# Setting the effective electron mass of Ge2Se3S (C2) through the biaxial strain in the (001) plane

For Ge2Se3S (C2), the biaxial strain in the (001) plane is sought at which the effective electron mass comes to 0.598 mₑ within 0.004 mₑ. The runs use PBEsol in VASP. Calculations are available only at the following settings: -2.4, -1.2, 0, +1.2 and +2.4 %.

A first run is made at 0 %. It gives 0.540 mₑ. The result lies below the target, and one run cannot show which way to move. The run at +1.2 % gives 0.564 mₑ. Drawing a straight line through the last two results puts the target near +2.9 %. At +2.4 %, the nearest setting, the value is 0.599 mₑ. With this value inside the tolerance, the search is complete after three runs.